## Mean nearest-neighbour distance of Al4Pt3Ir (R3) and the strain along [0001] under uniaxial stress required for a given value

Which strain along [0001] under uniaxial stress gives Al4Pt3Ir (R3) a mean nearest-neighbour distance of 2.549 Å, to a tolerance of 0.001 Å? Runs with PBEsol in the unnamed code settle the question. The available runs are limited to the settings -2, -1, 0, +1 and +2 %.

Starting at 0 %, one obtains 2.564 Å. Given that stretching a crystal usually moves its atoms apart, a value that is too high points towards −2 %. The run at that setting gives 2.549 Å. That result lies within the tolerance, and the search is complete.